For WP2 (Cmc2_1), we look for the biaxial strain in the (100) plane that gives a maximum zone-centre phonon frequency without LO shift of 553.90 cm⁻¹ within 3.00 cm⁻¹. Each run is a calculation with PBEsol in the unnamed plane-wave code. Calculations can be carried out only at the following settings: -2, -1, 0, +1 and +2 %.

We begin at 0 % and obtain 538.07 cm⁻¹. Too low so far. To find out which way the value moves, we try -1 % and obtain 553.22 cm⁻¹. The result falls within the tolerance, and the search stops after two runs.